PbSe (rock salt): finding the share of Se replaced by Te that gives the wanted Debye temperature

This report tracks a search: we vary the share of Se replaced by Te for PbSe (rock salt) until its Debye temperature reaches 196.6 K within 0.9 K, calculating with LDA in SIESTA. At present the workflow accepts just the settings 0, 25, 50, 75 and 100 %.

The first run, at 25 %, gives 204.5 K. Too high so far. To learn which way to go, we add a run at 50 %, which gives 200.3 K. The last two runs define a straight line that meets the target at roughly 72 %. We take 75 %, the nearest available setting, and obtain 196.5 K. We meet the target of 196.6 K at 75 %, with 196.5 K. This takes three runs altogether.